Finding the biaxial strain in the (010) plane that gives AlGaO3 (Cm) a target density

At which biaxial strain in the (010) plane does the density of AlGaO3 (Cm) come to 4.82 g/cm³, within 0.01 g/cm³? This was determined from PBE calculations in VASP. Calculations can be carried out at -3, -2, -1 and 0 % only.

The first run, at 0 %, gives 4.66 g/cm³. The value so far is too low. Since stretching a crystal usually lowers its density, the next run uses -1 %, which gives 4.73 g/cm³. From a straight line through the two most recent results, the target should be met near -2.3 %. The run was made at -2 %, the nearest possible setting, giving 4.80 g/cm³. The last step went the right way but not far enough, so -3 % is tried next. It gives 4.86 g/cm³. Between the adjacent settings -3 % and -2 %, the result passes through the target of 4.82 g/cm³, but both values miss it by more than the tolerance. The best available setting is therefore -2 %, with 4.80 g/cm³. A linear estimate puts the crossing at about -2.3 %.